We look for the strain along [001] under uniaxial stress at which MgO (rock salt) has a minimum direct gap of 4.716 eV. A difference of 0.009 eV is allowed. The runs use PBEsol in VASP 6.6.1. The available settings are -1.6, -0.8, 0, +0.8 and +1.6 %. Runs at any other setting are not possible.

We start at 0 %. The result is 4.650 eV. This is too low. One run does not show which way to go, so we try +1.6 %. It gives 4.538 eV.

A linear estimate puts the target at about -0.94 %. We choose the nearest setting, -0.8 %. The run gives 4.683 eV. We draw a straight line through the last two results. It meets the target near -1.35 %. We run at -1.6 %, the closest setting, and get 4.714 eV. That is within the tolerance, so the search stops here.